### Target effective hole mass: candidates from crystals that contain oxygen

Aim: find among 12 crystals that contain oxygen one whose effective hole mass is 0.981 mₑ, within 0.090 mₑ. Candidates are run one by one with SCAN+rVV10 in VASP. From earlier work, the band gap of each candidate is as follows.

| candidate | structure | band gap (eV) |
|---|---|---|
| LaTaSn2O6 | Fm-3m | 1.496 |
| SiO2 | I-42d | 6.467 |
| Ba4SrO5 | I4/m | 2.432 |
| GaBiSeO6 | P312 | 1.871 |
| SrMnWO6 | P312 | 2.690 |
| Al2CO | I-42d | 2.251 |
| Mg2TiGeO6 | C2/m | 2.666 |
| Ag2WO4 | spinel | 1.886 |
| ZnO | wurtzite | 1.135 |
| TeO2 | P4_12_12 | 3.267 |
| GaBiSO6 | P312 | 2.728 |
| SrPbO2 | Pmc2_1 | 1.534 |

The choice is steered by earlier results for crystals that contain oxygen, in which band gap and effective hole mass mostly rise together, a larger band gap going with a larger effective hole mass. Starting with GaBiSeO6: 0.558 mₑ. The value falls short, so we pick Ba4SrO5, with a larger band gap of 2.432 eV. Result: 0.976 mₑ. That is the one. Two runs in all.